The task is to find a crystal with a band gap of 2.5 eV, within 0.1 eV, among 10 films that contain aluminium. Calculations run one by one with r2SCAN in VASP 6.6.1.

The following table gives the mean nearest-neighbour distance of each candidate. All values come from earlier calculations.

```
candidate        crystal structure    film  mean nearest-neighbour distance (Å)
Al2SbAs(11-20)                P3m1  12.5 Å                                 2.50
NbAl3(100)                  I4/mmm   3.8 Å                                 2.64
YAl3Ni(010)                   Pnma   4.0 Å                                 2.50
Al2InSb2As(010)                 Cm   8.7 Å                                 2.55
Al3As2P(100)                 I-4m2   6.0 Å                                 2.39
Al2GaSb3(010)                 Imm2   6.5 Å                                 2.67
GaAlN2(11-20)                 P3m1   7.9 Å                                 1.86
AlIn2P2N(11-20)               P3m1   5.8 Å                                 2.23
AlIn2As2P(010)                Imm2  18.7 Å                                 2.49
AlIn2SbP2(010)                Imm2   4.3 Å                                 2.46
```

Earlier results for films that contain aluminium show a trend. Those with a larger mean nearest-neighbour distance mostly have a smaller band gap. This guides the choice of the next candidate.

1. The first candidate is AlIn2P2N(11-20). Its band gap comes out as 0.9 eV.
2. Too low. So the next pick has a smaller mean nearest-neighbour distance. GaAlN2(11-20), with 1.86 Å, gives 2.5 eV.

The target was 2.5 eV. This crystal meets it. No further candidates are needed.